So for Zr2Ti5C3N4 (R3m), we're looking for the biaxial strain in the (0001) plane where the density comes out at 5.654 g/cm³, within 0.010 g/cm³. The runs are r2SCAN, done in VASP. The choices are -1.2, 0, +1.2 and +2.4 %. Those are the only settings we can run.

We start at +2.4 %. That gives 5.561 g/cm³. Our value is too low. Because stretching a crystal usually lowers its density, the next step is 0 %. It gives 5.751 g/cm³. A linear estimate from the last two runs says about +1.2 %. Closest available is +1.2 %. It gives 5.655 g/cm³. 5.655 g/cm³ at +1.2 %. That's close enough to 5.654 g/cm³, and we stop after three runs.